# Candidates for a given minimum direct gap from crystals of space group Immm that contain oxygen

We look for a crystal among 8 crystals of space group Immm that contain oxygen whose minimum direct gap is 2.705 eV, to within 0.080 eV. Each candidate is calculated in turn, using PBEsol in VASP 6.6.1. The candidates and their formation energies, known from earlier calculations, are shown in the table below.

```json
[
  {"candidate": "Sc3Hf2N3O4", "formation energy (eV/atom)": -2.29},
  {"candidate": "Sc3Ti2N3O4", "formation energy (eV/atom)": -2.32},
  {"candidate": "HfSi2SnO8", "formation energy (eV/atom)": -2.61},
  {"candidate": "ZrSi2SnO8", "formation energy (eV/atom)": -2.56},
  {"candidate": "ZrGe2O6", "formation energy (eV/atom)": -1.86},
  {"candidate": "Hf3SiO8", "formation energy (eV/atom)": -3.33},
  {"candidate": "Hf2TiO6", "formation energy (eV/atom)": -3.36},
  {"candidate": "TiSi2SnO8", "formation energy (eV/atom)": -2.53}
]
```

Earlier results indicate a rule for crystals of space group Immm that contain oxygen. Those with a higher formation energy mostly show a smaller minimum direct gap. The search relies on this rule.

Candidate one is HfSi2SnO8. Its calculated minimum direct gap is 2.516 eV. This is too low. A crystal with a lower formation energy is next: Hf3SiO8, with -3.33 eV/atom. It gives 2.683 eV. Hf3SiO8 meets the target with 2.683 eV. The search took two runs.